UPET calculations with PET-OMAD-S guide the search. The target is a lattice parameter c of 5.7449 Å for KCuMoN2 (P-4m2), within 0.0300 Å. We vary the share of K replaced by Na. We restrict the search to the settings we can compute, which are 0, 25, 50, 75 and 100 %.

We start at 25 %. The result is 6.0386 Å.

The result lies too high. A single run cannot show the trend. We test 75 % and get 5.7424 Å.

The result is within the tolerance, so no further run is needed.